At which number of layers does the band gap of PbI2 (Cmce) reach 2.69 eV? A deviation of 0.01 eV is allowed. The runs use rSCAN in GPAW 26.7.0. The structures came from an earlier relaxation. That relaxation used rev-vdW-DF2. The settings at which a calculation may be performed are restricted to 1, 2, 3 and 4 layers.

Start at 4 layers. The result is 2.65 eV. The first value was too low. It came from a setting at the end of the range. Every other setting lies on the same side. We try 3 layers and get 2.69 eV. The target is met within the tolerance. That ends the search after two runs.